The candidates are 9 crystals of four elements. The goal is a longitudinal speed of sound of 6.4 km/s, within 0.1 km/s. Each candidate is calculated separately with MACE-MPA-0 in MACE 0.3.16.

Earlier calculations give the volume per atom for every candidate. They are listed below.

| candidate | structure | volume per atom (Å³) |
|---|---|---|
| TiCrAlC | P-6m2 | 12.45 |
| ScGa2InO6 | Imm2 | 11.69 |
| Zr2ZnNi2Ge | Amm2 | 15.31 |
| Li2CdSi2Sn | R3m | 20.41 |
| Al3Ga2AsP4 | Imm2 | 21.27 |
| Al2In4Sb3As3 | C2 | 30.41 |
| ZnCdCu2O4 | P4/mmm | 10.84 |
| AlCo4SiO8 | F-43m | 10.06 |
| Sr2ZrNbO6 | P4/mmm | 14.19 |

Among crystals of four elements, a larger volume per atom mostly goes with a lower longitudinal speed of sound. The search uses this to choose the next candidate.

The first calculation is for TiCrAlC. The longitudinal speed of sound is 8.0 km/s. The result lies above the target. The search moves to a larger volume per atom. The next candidate is Li2CdSi2Sn, with 20.41 Å³. It yields 4.3 km/s. The last two results define a straight line in volume per atom. This line meets the target near 15.89 Å³. Zr2ZnNi2Ge is nearest to that, at 15.31 Å³, and gives 5.2 km/s. The target is higher than this result. The next choice is Sr2ZrNbO6, whose volume per atom is smaller, at 14.19 Å³. It gives 7.0 km/s. No crystal meeting the target of 6.4 km/s was found. The search rule and the computed results narrow the volume per atom to the range from 14.19 Å³ to 15.31 Å³. None of the candidates not yet computed lies within that range. The closest computed value was 7.0 km/s, for Sr2ZrNbO6.